**Dependence of the lattice parameter a of Fe2CoNi (P-6m2) on share of Fe replaced by Pd**

Using PET-OMat-S in UPET 0.3.1, we search for the share of Fe replaced by Pd at which Fe2CoNi (P-6m2) has a lattice parameter a of 2.69 Å, to within 0.01 Å. Calculations are available only at 0, 33.3, 50, 83.3 and 100 %.

The calculation at 50 %, the starting point, gives 2.60 Å. With the value too low and only one point available, the direction is unclear. A second run at 83.3 % gives 2.67 Å. A straight line through the two most recent points meets the target near 93 %. The run at 100 %, the nearest possible setting, yields 2.69 Å. The result meets the target of 2.69 Å within the tolerance, ending the search after three runs.